Which of the crystals that contain copper meets the mean nearest-neighbour distance target

Goal: find which of 11 crystals that contain copper has a mean nearest-neighbour distance of 2.3460 Å, within 0.0200 Å. The mean nearest-neighbour distance is calculated for one candidate at a time with PBE in GPAW 26.7.0.

The mean atomic mass is already known for every candidate and is listed below.

<table>
<tr><th>candidate</th><th>mean atomic mass (u)</th></tr>
<tr><td>NaNiCuS2 (P3m1)</td><td>41.9</td></tr>
<tr><td>CoCu (R-3m)</td><td>61.2</td></tr>
<tr><td>Nb2Cu (P4/mmm)</td><td>83.1</td></tr>
<tr><td>NaLi2HfCuSe4 (P-42m)</td><td>66.1</td></tr>
<tr><td>LaCuO2 (R-3m)</td><td>58.6</td></tr>
<tr><td>RbCuTe (P4/nmm)</td><td>92.2</td></tr>
<tr><td>InCuAu (P3m1)</td><td>125.1</td></tr>
<tr><td>MgCuS2 (P-4m2)</td><td>38.0</td></tr>
<tr><td>AlInCu2Se4 (P-3m1)</td><td>73.1</td></tr>
<tr><td>TiCu2Ag (F-43m)</td><td>70.7</td></tr>
<tr><td>MgCu2Si (P6_3/mmc)</td><td>44.9</td></tr>
</table>

Guide for the choice: in earlier results for crystals that contain copper, mean atomic mass and mean nearest-neighbour distance mostly rise together, a higher mean atomic mass with a larger mean nearest-neighbour distance.

The first candidate is AlInCu2Se4. Its mean nearest-neighbour distance comes out as 2.3775 Å.

The value lies above the target. A lower mean atomic mass is called for, and TiCu2Ag, at 70.7 u, gives 2.6689 Å.

For TiCu2Ag the value moved away from the target, against the rule of thumb. The mean atomic mass alone does not decide, and the search continues. Since the value is too high, MgCuS2 is tried next for its lower mean atomic mass of 38.0 u. It gives 2.3398 Å.

With 2.3398 Å for MgCuS2, the search ends after three runs.